**Minimum direct gap of SnC (zinc blende) as a function of thickness of a hydrogen-capped film with (110) faces**

The workflow varies the thickness of a hydrogen-capped film with (110) faces for SnC (zinc blende). It stops when the calculated minimum direct gap is within 0.05 eV of 1.94 eV. All runs use r2SCAN in GPAW. Only the settings 5.4, 7.2, 9 and 10.8 Å are available for runs.

The search starts at 5.4 Å. The result is 2.84 eV.

An extreme setting was used first. Its result is too high. This leaves the settings on one side only. The workflow selects 7.2 Å from them and obtains 2.48 eV.

The last step fell short. The search continues past it, at 9 Å. The calculation gives 2.11 eV.

The direction was right, but the step was too small. A run at 10.8 Å, further along, follows. The result is 1.93 eV.

This value lies within the tolerance. The search is complete after four runs.